Target for this series: a Fermi velocity of 11.18 ×10⁵ m/s for BiTe (rock salt), within 0.03 ×10⁵ m/s, by adjusting the biaxial strain in the (110) plane. Calculations are done with PBE in the unnamed code. The accessible settings are limited to 0, +0.5, +1 and +1.5 %, and the answer is therefore confined to these values.

A first calculation was made at 0 %. It gave 11.50 ×10⁵ m/s.

Because the first run was made at the extreme setting and its result was too high, the search can proceed in one direction only. The run at +1 % followed and gave 11.20 ×10⁵ m/s.

The result agrees with the target of 11.18 ×10⁵ m/s within the tolerance, so no further runs are needed. The search took two runs.